## Searching crystals of three elements for a chosen effective hole mass

Using LDA (VWN) in FLEUR, we will calculate the effective hole mass of 16 crystals of three elements one by one until we find one at 0.42 mₑ, allowing a deviation of 0.06 mₑ. For the geometry, the structures were taken as relaxed earlier with PBE.

Here is the band gap of every candidate, taken from earlier calculations:

```
candidate	structure	band gap (eV)
SrMgBr4	R-3m	2.345
Zn5HgS6	P3m1	0.665
Al3As2P	I-4m2	1.389
Al4SbAs3	P-43m	0.641
ZrHfO4	R-3m	3.288
YTaO4	P-4m2	2.279
Sc2SeO2	I4/mmm	1.092
HfGeO4	Cmmm	1.362
ZrGeO4	Cmmm	1.158
Zn2SeS	P3m1	1.145
AlGa2As3	Imm2	0.459
CsPbBr3	cubic perovskite	1.639
Zn5PbS6	P3m1	0.613
Li6HgO4	P4_2/nmc	1.799
Sc5Al3N8	Pm	0.365
ZnSiN2	R3m	0.691
```

Earlier results for crystals of three elements show that those with a larger band gap mostly have a larger effective hole mass. We can use this to guide the choice.

Starting with ZrGeO4, the calculation yields 1.69 mₑ.

That is too high, so next is a crystal with a smaller band gap: Sc5Al3N8, at 0.365 eV. It gives 0.43 mₑ.

This is the crystal we were looking for, so the search is finished.